We're searching for the pressure that gives Y2HfGeO7 (Cm) a lattice parameter b of 3.555 Å, plus or minus 0.005 Å, by running r2SCAN in the unnamed plane-wave code at several settings. Runs exist for 0, 2.5, 5, 7.5 and 10 GPa. Those are the only settings we can pick from.

Starting at 0 GPa, the result is 3.627 Å. The value so far is too high. We know that pressure usually shortens the lattice parameters, so the next setting should lie on the side that corrects this. That points to 2.5 GPa, which gives 3.605 Å.

Using a straight line through the two latest runs, we'd expect the target at about 8.2 GPa. We run the nearest setting, 7.5 GPa, and get 3.556 Å. So the result falls within the tolerance, and the search is finished after three runs.